The task is to find the biaxial strain in the (001) plane at which HfGe2SnO8 (Cmm2) has a volume per atom of 10.997 Å³, give or take 0.020 Å³. We use PBEsol in GPAW and try one setting after another. Only 0, +0.75, +1.5 and +2.25 % are available as settings for the runs, and any answer must be chosen from among them.

The first run is made at 0 % and gives a value of 10.893 Å³. With a value that is too low, we can use what physics tells us to pick the next setting. In this case stretching a crystal usually gives it more volume, which points toward +1.5 %, and that setting gives 11.118 Å³. A straight line through the last two runs reaches the target at about +0.69 %. The nearest setting available is +0.75 %, and it gives 11.004 Å³. That result is close enough to the target, 10.997 Å³, and the search ends after three runs.